Locating the biaxial strain in the (0001) plane at which WMoS4 (P-3m1) reaches the wanted density

This search fixes the biaxial strain in the (0001) plane for which WMoS4 (P-3m1) reaches a density of 6.441 g/cm³, give or take 0.020 g/cm³. Calculations: CHGNet 0.3.0+D3(BJ), the chgnet package. We can run the calculations only at -3, -2, -1 and 0 %.

We begin with −3 %, which yields 6.636 g/cm³. The value so far is too high. Since stretching a crystal usually lowers its density, the next run moves to −2 %, which gives 6.551 g/cm³. We fit a straight line to the last two runs, which hits the target near −0.7 %. The run at −1 %, closest to that, gives 6.482 g/cm³. From the last two runs a straight line gives roughly −0.4 %. We take 0 % as the nearest setting. Result: 6.407 g/cm³. Neither −1 % nor 0 % gives a result within the tolerance of the target value, although 6.441 g/cm³ lies between them and the two settings are neighbours. 0 % is closer, at 6.407 g/cm³. Drawing a straight line between the two results, the target falls at about −0.5 %.